The task is to find the biaxial strain in the (0001) plane at which the band gap of WMoTeS3 (P3m1) reaches 0.522 eV, within 0.006 eV. Calculations with PBE+D3(BJ) in VASP 6.6.1 answer it. The search is limited to -3, -1.5, 0 and +1.5 %. Runs cannot be made at any other setting.

The opening run uses 0 %. It yields 0.505 eV. Too low so far. To find the direction, the next run is at -1.5 %. The result is 0.535 eV. The search ends without a match. The results for -1.5 % and 0 % bracket 0.522 eV. No setting lies between them. Neither is close enough. The best is -1.5 %, which gives 0.535 eV. A line through both results crosses the target near -0.8 %.